The question is at which share of Sb replaced by As the lattice parameter c of GaInSb2 (R3m) reaches 7.29 Å, to within 0.03 Å. We answer it by calculation with PET-MAD-S 1.6 in UPET. The calculations are limited to a fixed set of settings, namely 0, 16.7, 66.7, 83.3 and 100 %, and no values in between are available.

A first run at 100 % yields 7.24 Å. The first run used a setting at one end of the available range, and its value came out too low. Only settings on one side remain, so the next run uses 83.3 %. It gives 7.31 Å. That lies within the tolerance of the target, so the search ends here. If we interpolate between the runs, the value of exactly 7.29 Å falls near 88.1 %.